I have 10 crystals that contain sodium to choose from, and I want one with a maximum zone-centre phonon frequency without LO shift of 428.0 cm⁻¹ within 10.0 cm⁻¹. I compute the maximum zone-centre phonon frequency without LO shift for one candidate at a time, with PBEsol in VASP 6.6.1.

For each candidate, the mean nearest-neighbour distance from earlier calculations is listed below.

| candidate | mean nearest-neighbour distance (Å) |
|---|---|
| NaAgBr2 (R-3m) | 2.8760 |
| NaTlO2 (R-3m) | 2.3444 |
| NaCuSnN2 (P-4m2) | 2.2397 |
| K2NaAlF6 (Fm-3m) | 2.0736 |
| NaSbTe2 (R-3m) | 3.1000 |
| NaAgCl2 (R3m) | 2.5718 |
| NaAs (P4/mmm) | 2.9638 |
| NaCaSb (P4/nmm) | 3.0890 |
| Na3In (Fm-3m) | 3.3386 |
| Na2InSn (F-43m) | 3.2187 |

Among crystals that contain sodium, earlier results show that a larger mean nearest-neighbour distance mostly goes with a lower maximum zone-centre phonon frequency without LO shift. I let this guide which candidate to try.

I started with NaAgBr2. Its maximum zone-centre phonon frequency without LO shift comes out as 160.1 cm⁻¹. The value is too low. So the next pick is NaCuSnN2, whose mean nearest-neighbour distance is smaller, at 2.2397 Å. It gives 422.2 cm⁻¹. This crystal is the one that matches the target of 428.0 cm⁻¹, so the search is complete.